Screening crystals of space group P-3m1 by effective electron mass

Using VASP 6.6.1 with r2SCAN, we calculate the effective electron mass of 10 crystals of space group P-3m1, one at a time, looking for a value of 0.32 mₑ within 0.02 mₑ. Structural relaxation was done beforehand, with r2SCAN+rVV10. The table below lists the band gap of every candidate, taken from earlier calculations.

```
candidate	band gap (eV)
CdH2O2	2.2
Y2Ge2Te5	1.0
Lu2Ge2O5	0.8
Sc4GeTe7	0.7
In2Ge2S5	0.5
Ge2Bi2Te5	0.8
Ge2Sb2Se5	0.3
Sc2Ge2O5	1.1
NiH2O2	2.6
In2Ge2O5	0.5
```

Earlier results for crystals of space group P-3m1 show that those with a larger band gap mostly have a larger effective electron mass, and we use this to guide the choice.

First, Sc2Ge2O5 is calculated, giving an effective electron mass of 0.60 mₑ.

The value lies above the target, and the next choice is therefore Sc4GeTe7, with a smaller band gap of 0.7 eV. Its result is 0.67 mₑ.

Against expectation, the result for Sc4GeTe7 is further from the target. This shows that the band gap alone does not determine the outcome. We continue the search. To bring the value down, we pick a crystal with a smaller band gap: Ge2Sb2Se5, at 0.3 eV. This gives 0.16 mₑ.

This is too low, so the next candidate should have a larger band gap: In2Ge2S5, with 0.5 eV. It gives 0.31 mₑ.

This is the crystal we were looking for, so the search stops here.